Which of these 13 crystals that contain iron reaches a band gap on the k-point mesh of 2.10 eV (within 0.10 eV)? We check one candidate after another with PBE+U calculations in VASP. Zero stands for any gap under 0.1 eV. Here is the formation energy of each candidate, taken from earlier calculations.

| candidate | formation energy (eV/atom) |
|---|---|
| Na3Ti7FeO17 (Cm) | -3.126 |
| Mn3Fe2O6 (P1) | -1.747 |
| BaGa2Fe2O7 (C2/c) | -2.217 |
| Eu2TmFe6Sn5 (Immm) | -0.164 |
| Na2Fe2O3F2 (C2/m) | -2.104 |
| Ca4MnFe8O17 (C2) | -2.181 |
| Ca6MnFe3O12 (C2) | -2.595 |
| BaHfFe2O6 (R-3c) | -2.698 |
| Mg3FeNi8O16 (R3m) | -1.506 |
| Sr3CrFeO6 (R-3c) | -2.620 |
| GdY3Fe4O12 (Pm) | -2.877 |
| V2Fe3O8 (Cmce) | -2.033 |
| V2Mn2FeO8 (Cmce) | -2.202 |

Among crystals that contain iron, a higher formation energy has mostly gone together with a smaller band gap on the k-point mesh in earlier results, which helps guide the choice here.

1. The first candidate is GdY3Fe4O12, and its band gap on the k-point mesh comes out as 2.89 eV.
2. The result is above the target, so we move to a higher formation energy and try BaGa2Fe2O7, at -2.217 eV/atom. It gives 3.09 eV.
3. BaGa2Fe2O7 does not follow the rule of thumb: its result moved away from the target. So the formation energy is not everything, and we continue. To bring the value down, we choose a crystal with a higher formation energy, namely Mg3FeNi8O16 (-1.506 eV/atom). The result is 0.00 eV.
4. From the last two results, a straight line suggests a formation energy of about -1.989 eV/atom. Among the remaining crystals, V2Fe3O8 with -2.033 eV/atom is closest. It gives 2.06 eV.

The result falls inside the tolerance, so this crystal is the one we were after.